The task is to find, among 13 crystals that contain cobalt, a crystal with a volume per atom of 11.906 Å³, within 0.300 Å³. Candidates are calculated one after another with PET-OMat-S in UPET. The candidates and their known mean atomic mass are as follows.

| candidate | structure | mean atomic mass (u) |
|---|---|---|
| In4CoCu3 | P3m1 | 89 |
| Co6Pd | C2/m | 66 |
| MnAl5Co2CuPt | Pm | 57 |
| CoCu2Ru | P3m1 | 72 |
| CoNiC2O6 | R-3 | 24 |
| La4MnFeCo2Si4 | I-42m | 75 |
| CoNiPt2 | P4/mmm | 127 |
| VCoRuSi6 | P3m1 | 42 |
| Co4C | Pm-3m | 50 |
| Fe2CoO4 | spinel | 34 |
| CoNi2Pd | P2/m | 71 |
| Co3SiGe | Cmcm | 56 |
| Co3CuAg2 | P3m1 | 76 |

Earlier results for crystals that contain cobalt show that those with a higher mean atomic mass mostly have a larger volume per atom. This guides the choice of the next candidate.

1. We begin with Co3CuAg2, which gives 13.466 Å³.
2. The result exceeds the target. The next candidate therefore has a lower mean atomic mass: Co6Pd (66 u), which gives 11.579 Å³.
3. According to a straight line through the last two points, the target lies at a mean atomic mass of about 68 u. The remaining candidate closest to this is CoNi2Pd (71 u), giving 12.070 Å³.

After three runs, CoNi2Pd is found to have 12.070 Å³, which meets the target of 11.906 Å³.